Question: which of 12 crystals that contain titanium has a transverse speed of sound of 3.763 km/s, within 0.060 km/s? The transverse speed of sound is calculated for one candidate at a time, with PET-MAD-S 1.6 in UPET.

Listed here: volume per atom for every candidate, taken from earlier calculations.

```
candidate,volume per atom (Å³)
TiNbO4 (Pmn2_1),11.080
TiCu2HgTe4 (I-42m),29.031
TiAlWC (P-3m1),13.582
HfTi2TaN4 (Pmm2),10.246
TiTa2NbC4 (C2/m),10.905
TiMoN2 (Pnnm),9.939
TiNbN2 (P-3m1),10.088
ZrTiSi2Ge2 (F222),16.270
ZrTi3Si4Ge4 (C2),15.556
Zr3HfTiN5 (Cm),11.581
TiAlN2 (P-4m2),11.347
Na2TiCrO6 (P4/mmm),10.620
```

For crystals that contain titanium, earlier results link a larger volume per atom with a lower transverse speed of sound in most cases. Candidates are picked with this in mind. First candidate: TiNbN2, with a transverse speed of sound of 5.273 km/s. Since the value is too high, a crystal with a larger volume per atom is chosen next. This is ZrTiSi2Ge2, with 16.270 Å³, and it gives 3.677 km/s. Linear estimate: target at a volume per atom near 15.937 Å³. Of the remaining candidates, ZrTi3Si4Ge4 at 15.556 Å³ comes closest. Result: 3.828 km/s. Stopping here. Between 15.556 Å³ and 16.270 Å³ is where the volume per atom of the wanted crystal should be, judging by the results and the search rule, yet every remaining candidate falls outside that range. ZrTi3Si4Ge4 came closest, with 3.828 km/s. The target was 3.763 km/s.